At which biaxial strain in the (100) plane does the band gap of YScSi2O7 (C2) reach 4.64 eV, within 0.01 eV? Calculations with PBEsol in SIESTA answer this. Only the values -0.8, 0, +0.8 and +1.6 % can be sampled in the calculations.

The starting point is 0 %. It gives 4.75 eV. This is too high. One run does not show which way to go, so a second run is made at -0.8 %. It gives 4.79 eV. The last two runs, joined by a straight line, point to about +2.20 %. At +1.6 %, the nearest available setting, the result is 4.64 eV. This result lies close enough to the target of 4.64 eV. The search stops after three runs.

The following table gives all runs above, in the sequence in which they were made.

```
strain (%)  band gap (eV)
0                    4.75
-0.8                 4.79
1.6                  4.64
```